The task: find one of 13 crystals that contain indium whose band gap is 1.4 eV, within 0.1 eV. We calculate candidates one by one with r2SCAN in VASP. The crystal structures come from an earlier relaxation with PBE.

For all candidates the mean atomic mass is known in advance. Here it is:

```
candidate   structure  mean atomic mass (u)
InTlSe2        I4/mcm                 119.3
Ga3In2P5           Cm                  59.4
GaInSb2          P3m1                 107.0
YZnIn            Imma                  89.7
GaInBN3            Cm                  39.6
YSc2In2N5        Imm2                  47.8
InCuPd           P3m1                  94.9
AlInNiCu       I4/mmm                  66.0
Ba2VInO6       P4/mmm                  53.6
Y2GaInO6        P-6m2                  45.8
AlGa3In4N8        P-4                  50.5
Al2GaInO6       P-6m2                  33.5
Al4InSb4As        R3m                  78.5
```

We draw on earlier results for crystals that contain indium. In these, a higher mean atomic mass mostly means a smaller band gap. That steers the choice.

YZnIn goes first. It gives 0.0 eV. Too low. AlGa3In4N8 has a lower mean atomic mass, 50.5 u. Its result is 0.8 eV. We need a higher value, so we move to a lower mean atomic mass. Al2GaInO6 has 33.5 u and gives 2.4 eV. Fit a straight line to the last two results. The target sits at a mean atomic mass of about 44.1 u. Y2GaInO6, with 45.8 u, is the best match left and yields 2.7 eV. The rule of thumb fails for Y2GaInO6. Its value moves the wrong way. The mean atomic mass explains only part of the trend. The search continues. We need a lower value, so we move to a higher mean atomic mass. YSc2In2N5 has 47.8 u and gives 1.4 eV. This crystal fits the target of 1.4 eV. We end the search here.